Among 12 crystals of space group R3m, one with a Young's modulus of 50 GPa within 9 GPa is sought. LDA calculations in the unnamed plane-wave code treat one candidate at a time. Known mean nearest-neighbour distance of the candidates, from earlier calculations:

```
candidate   mean nearest-neighbour distance (Å)
GeTe                                      2.815
MgSnN2                                    2.029
Si7Ge7SnC                                 2.250
Sc3GaInN5                                 2.195
AlGa4In3P8                                2.370
SnTe                                      3.111
ScInCdO4                                  2.082
GaIn3SbP3                                 2.468
BN                                        1.437
Si7GeSnC7                                 1.937
MgGeN2                                    1.860
GaInSeS                                   2.470
```

Among crystals of space group R3m, a larger mean nearest-neighbour distance has mostly gone with a lower Young's modulus in earlier results. The choice of the next candidate relies on this, within crystals of space group R3m only. The search begins with MgSnN2, whose Young's modulus comes out at 151 GPa. The next candidate, GaInSeS, has a larger mean nearest-neighbour distance of 2.470 Å and gives 50 GPa. The value lies within the tolerance, so this crystal is the answer to the search.